This section shows how the biaxial strain in the (0001) plane needed for a density of 7.29 g/cm³ in LaLuAl2O6 (R32) can be found by calculation. We accept a deviation of 0.02 g/cm³ and use PET-OMAD-S in UPET. The calculations can be carried out only at the following settings: 0, +1, +2 and +3 %.

At +1 %, the calculated value is 7.16 g/cm³.

Our result is too low, and we use what is known to decide the next step. As stretching a crystal usually lowers its density, the appropriate setting is 0 %. With it we obtain 7.29 g/cm³. The result meets the target of 7.29 g/cm³ within the tolerance, and no further runs are needed.